Our question concerns Mg2SeS (Pmmn): what thickness of a film with (010) faces brings its electron affinity to 2.89 eV, give or take 0.01 eV? To find out, we run PBEsol calculations in GPAW 26.7.0. Keep in mind that runs are available only at 5.3, 10.6, 16 and 21.3 Å, so the answer has to be one of these values.

As a starting point we take 21.3 Å, and the result is 3.10 eV. Since the first run already sat at an end of the range and came out too high, the search can only move the other way. 10.6 Å gives 3.05 eV. That moved us towards the target without reaching it, so the next run is further on, at 5.3 Å. It gives 2.89 eV. Since the value now falls within the tolerance, no further runs are needed, and the search finishes after three runs.